### Finding a target band gap in crystals that contain tin

The task is to find, among 15 crystals that contain tin, a crystal with a band gap of 1.11 eV, give or take 0.09 eV. We compute the candidates one by one with PBE in CP2K. For each candidate, the formation energy is known from earlier calculations:

```
candidate	formation energy (eV/atom)
Hf3SnO8 (P3m1)	-2.81
Zr2SnPbO6 (Pmm2)	-2.44
SnPb6S7 (R-3)	-0.53
Sr2In2SnPb (P3m1)	-0.43
BaSn2PbO6 (P4_2/mcm)	-1.67
ZrHfGeSnO8 (Pm)	-2.44
Cd3Sn3B2C2 (P-6m2)	0.99
Ca2SnPbO6 (Fm-3m)	-1.65
CuAuSn2 (P-6m2)	-0.06
HfSn3O8 (Cmmm)	-1.94
MnCr3GaSn (P4mm)	0.23
Sr2ZrSnO6 (Amm2)	-2.66
Si3GeSnC3 (P3m1)	0.38
Ge3Sn2Te5 (C2/m)	-0.16
Zn2SiSnO6 (Cm)	-1.65
```

Earlier results for crystals that contain tin show that a higher formation energy mostly goes with a smaller band gap. This guides the choice.

1. The first candidate is ZrHfGeSnO8. Its band gap comes out as 1.62 eV.
2. This is too high, so we pick a crystal with a higher formation energy: HfSn3O8, at -1.94 eV/atom. It gives 1.40 eV.
3. The value is above the target. We move to a higher formation energy and try Ca2SnPbO6 (-1.65 eV/atom), which gives 0.00 eV.
4. From the last two results, a straight line gives about -1.88 eV/atom for the formation energy. We take BaSn2PbO6 (-1.67 eV/atom) and get 1.09 eV.

This crystal is the one we were looking for.